For Sc2Hf2InN5 (R-3m), we look for the pressure that brings the lattice parameter c to 42.70 Å, allowing a tolerance of 0.07 Å. Each run is a calculation with PBE in VASP. It is worth stating the constraint explicitly: the only settings available for runs are 0, 3, 6 and 12 GPa.

At 3 GPa, the starting point, the result is 43.01 Å. The value so far is too high. Since pressure usually shortens the lattice parameters, the next setting should lie on the side this indicates, and so we take 12 GPa, which gives 41.95 Å. Treating the last two runs as lying on a straight line, the target falls at about 5.6 GPa. At 6 GPa, the nearest available setting, we find 42.65 Å. That lies within the tolerance of the target, so the search ends here.